Calculations with PBEsol in VASP 6.6.1 are used to identify, among 10 carbon interstitials, a crystal with a defect formation energy of 3.89 eV, within 0.08 eV. Candidates are taken one at a time.

The candidates and their maximum shifts of a host atom, taken from earlier calculations, are as follows.

```
candidate	crystal structure	defect	max. shift of a host atom (Å)
Hf5C4N	R-3m	C interstitial, cell of 31 atoms	0.61
Hf4CN3	I4/mmm	C interstitial, cell of 33 atoms	1.42
Re2C	P6_3/mmc	C interstitial, cell of 25 atoms	0.09
NiSi	Pmmn	C interstitial, cell of 33 atoms	0.56
CoNi3Si8	Pmmm	C interstitial, cell of 25 atoms	0.55
LaAlGe	P-6m2	C interstitial, cell of 25 atoms	0.17
TaN	WC type	C interstitial, −1% biaxial strain in the (0001) plane, cell of 37 atoms	0.74
NiPdP	P-62m	C interstitial, cell of 28 atoms	0.76
CuAgRu	I4mm	C interstitial, cell of 28 atoms	0.20
Si4SnC5	P3m1	C interstitial, cell of 31 atoms	0.62
```

The choice was guided by a trend found in earlier results for carbon interstitials: where the maximum shift of a host atom is larger, the defect formation energy is mostly higher as well.

The search begins with the C interstitial in NiPdP, which gives 4.16 eV. The result lies above the target, so the C interstitial in TaN, whose maximum shift of a host atom is smaller at 0.74 Å, is calculated next. It yields 6.36 eV. Contrary to the rule of thumb, the C interstitial in TaN gives a value further from the target. The maximum shift of a host atom is therefore not the sole factor, and the search goes on. Since the result is too high, the C interstitial in Re2C is chosen next for its smaller maximum shift of a host atom of 0.09 Å. Its calculated value is 3.28 eV. By a straight line through the last two points, the target corresponds to a maximum shift of a host atom of about 0.22 Å. The C interstitial in CuAgRu, with 0.20 Å, is the closest of the remaining crystals and gives 3.61 eV. To raise the result, a candidate with a larger maximum shift of a host atom is selected: the C interstitial in CoNi3Si8 (0.55 Å), giving 3.88 eV. This crystal is therefore the one sought.